Calculations with SevenNet-l3i5+D3(BJ) in SevenNet search 11 crystals of space group P6_3/mmc for a volume per atom of 17.32 Å³, within 0.70 Å³. One candidate is calculated at a time. The mean atomic mass is already available for each candidate. It is shown in the table.

```
candidate  mean atomic mass (u)
GaCuO2                       41
InCuO2                       53
SiO2                         20
Rb3W2Cl9                     67
GaSe                         74
AlCuO2                       31
GaInO3                       47
BaAgBi                      151
BaH2                         46
BaAgAs                      107
ScN                          29
```

For crystals of space group P6_3/mmc, earlier results link a higher mean atomic mass with a larger volume per atom in most cases. The choice of the next candidate followed this rule.

The search begins with BaAgBi, which gives 32.43 Å³.

This exceeds the target. Rb3W2Cl9 is chosen next, since its mean atomic mass of 67 u is lower. The result is 26.72 Å³.

The result is above the target. So the next candidate has a lower mean atomic mass: SiO2, at 20 u. It gives 17.17 Å³.

This crystal is therefore the one sought.